The question was which of 10 crystals that contain carbon had a band gap of 4.74 eV, within 0.08 eV. The band gap was calculated with r2SCAN0 in VASP 6.6.1, one candidate at a time. Before these calculations, the structures had been relaxed with a different method, PBE.

The mean atomic mass of each candidate was already known and is listed in the following table.

| candidate | structure | mean atomic mass (u) |
|---|---|---|
| TiSiC2 | P-4m2 | 25 |
| SiGeCSO | Cc | 32 |
| SiPbC2 | P-4m2 | 65 |
| SiGe3C2S2O2 | P1 | 37 |
| Ge2CSO | Cc | 41 |
| Si2CSO | Cc | 23 |
| SiSnC2 | P-4m2 | 43 |
| Sn2CO6 | C222 | 38 |
| GeSiC2 | P-4m2 | 31 |
| Si3PbC4 | P3m1 | 42 |

For crystals that contain carbon, earlier work had found that the band gap tended to be smaller when the mean atomic mass was higher. This served as a guide in choosing candidates.

Starting with Sn2CO6, the calculation gave 4.41 eV. The value lay below the target. The next candidate therefore had a lower mean atomic mass: SiGeCSO, with 32 u, which gave 4.35 eV. The calculation for SiGeCSO went against the rule of thumb and led away from the target. Evidently more than the mean atomic mass mattered. The search went on. Since the result was too low, the search moved to TiSiC2, a crystal with a lower mean atomic mass of 25 u. Its value was 2.61 eV. Against expectation, the result for TiSiC2 lay further from the target, showing that the mean atomic mass was not all that counted. Further candidates followed. Since the result was too low, the search moved to Si2CSO, a crystal with a lower mean atomic mass of 23 u. Its value was 4.69 eV. The crystal examined last was accordingly the one being looked for.